For GaInSbAs (P3m1), which biaxial strain in the (0001) plane brings the mean nearest-neighbour distance to 2.660 Å, within 0.001 Å? We calculate it with PBE, using SIESTA. The available runs are at -1, -0.5, 0, +0.5 and +1 % only.

At -0.5 % the result is 2.666 Å.

The current value is too high, and stretching a crystal usually moves its atoms apart. So the next run uses -1 %. The result is 2.660 Å. That lands within the tolerance around the target 2.660 Å, and we stop.